For CrInFeCu (P4mm), we seek the pressure that yields a volume per atom of 13.713 Å³ to within 0.040 Å³, by means of SevenNet-l3i5 calculations in SevenNet. The settings considered here are limited to 0, 2, 4 and 8 GPa.

The first calculation, at 0 GPa, gives 14.501 Å³. The present value is too high. Because pressure lowers the volume per atom, the appropriate next setting is 4 GPa, and this yields 14.086 Å³. The last two runs, joined by a straight line, indicate a setting of about 7.6 GPa. The nearest available choice is 8 GPa, returning 13.692 Å³. As this matches 13.713 Å³ within the tolerance, the procedure is complete after three runs.

A chronological summary of all runs discussed above is provided in the table that follows.

```
pressure (GPa)  volume per atom (Å³)
0                             14.501
4                             14.086
8                             13.692
```